### Selection from crystals of space group C2/m by band gap

The question was which of 10 crystals of space group C2/m has a band gap of 0.52 eV, within 0.02 eV. The band gap was calculated with vdW-DF in SIESTA, for one candidate at a time. The calculations were done on structures that had previously been relaxed with r2SCAN. Below, each candidate is given with its mean atomic mass, which was known in advance.

```
candidate   mean atomic mass (u)
Sc5AlN6                     28.0
GaInAu2O4                   80.3
Ca3V2O8                     26.9
HfZn3AlGa2                  77.3
SiGe4                       63.7
GaInAg2O4                   58.0
MoP2                        52.6
Sc5InN6                     35.3
Ni3Sn2Bi2                  118.8
Sc5GaN6                     31.5
```

The candidates were chosen with the help of earlier results for crystals of space group C2/m, in which a higher mean atomic mass mostly goes together with a smaller band gap.

A value of 0.00 eV was obtained for Ni3Sn2Bi2, the first candidate. To bring the result up, HfZn3AlGa2 was taken next, as its mean atomic mass of 77.3 u is lower. It gave 0.00 eV. Too low, so the search moved to a lower mean atomic mass, choosing GaInAg2O4 at 58.0 u. It gave 0.60 eV. A linear estimate from the last two results places the target at a mean atomic mass of about 60.6 u. The nearest remaining candidate is SiGe4, at 63.7 u, which gave 0.53 eV. This lies within the tolerance, and the search was stopped after four runs, with this crystal as the result.